The aim is to find the share of P replaced by As at which AlP (zinc blende) has a volume per atom of 22.3 Å³, to within 0.1 Å³. Calculations use PBEsol in GPAW 26.7.0. The available settings are 0, 25, 50, 75 and 100 %. No other settings can be run.

The first run, at 50 %, gives 21.7 Å³. This is too low. One run does not show which way to go, so a second run is made at 0 %. It gives 20.5 Å³. A straight line through the last two runs reaches the target at about 75 %. The nearest available setting is 75 %. It gives 22.3 Å³. This lies within the tolerance. The search stops here, after three runs.